Searching crystals that contain zinc for a wanted effective electron mass

The task is to find which of 11 crystals that contain zinc has an effective electron mass of 0.178 mₑ, within 0.007 mₑ. For this, the effective electron mass of one candidate after another is calculated with PBE+D4, using VASP. Before these calculations, the crystal structures had been relaxed with PBE.

From earlier calculations, the band gap is already available for every candidate. These values are shown below.

```json
[
  {"candidate": "MgZnCd2O4 (Pm)", "band gap (eV)": 0.54},
  {"candidate": "MgZn3CdO5 (Cm)", "band gap (eV)": 0.75},
  {"candidate": "Mg3ZnCdO5 (Cm)", "band gap (eV)": 1.56},
  {"candidate": "ZnO (P6_3mc)", "band gap (eV)": 0.66},
  {"candidate": "Zn2CdHgS4 (P3m1)", "band gap (eV)": 0.65},
  {"candidate": "Zn4CdO5 (Cm)", "band gap (eV)": 0.32},
  {"candidate": "MgZn2Cd3S6 (P3m1)", "band gap (eV)": 1.37},
  {"candidate": "CaZnCd2O4 (Pm)", "band gap (eV)": 0.73},
  {"candidate": "Zn4B3SbO10 (Cm)", "band gap (eV)": 2.32},
  {"candidate": "Mg2Zn2CdO5 (Cm)", "band gap (eV)": 1.13},
  {"candidate": "Zn6Al3GaO12 (Cm)", "band gap (eV)": 1.46}
]
```

In earlier results for crystals that contain zinc, crystals with a larger band gap mostly showed a larger effective electron mass. Candidates are therefore picked with this trend in mind.

The search is started with Mg2Zn2CdO5. Its effective electron mass comes out as 0.217 mₑ. The result lies above the target. For this reason CaZnCd2O4 is taken next, as its band gap is smaller (0.73 eV). A value of 0.176 mₑ is obtained. Since the result is close enough to the target, 0.178 mₑ, this crystal is taken as the answer.